Let me now determine at which strain along [0001] under uniaxial stress the density of MoN (NiAs type) equals 9.154 g/cm³ to within 0.008 g/cm³. I calculate it with PET-MAD-S 1.6, running UPET. Runs are possible at -2.4, -1.2, 0, +1.2 and +2.4 %, and at no other settings.

Starting at 0 %, I find 9.133 g/cm³.

So far the result is too low, and I know that stretching a crystal usually lowers its density. That points me to -1.2 %. It gives 9.171 g/cm³. The search stops here without success. The results for -1.2 % and 0 % enclose 9.154 g/cm³, but both fall outside the tolerance. Of the two, -1.2 % comes closest with 9.171 g/cm³. A linear estimate between them gives about -0.7 %.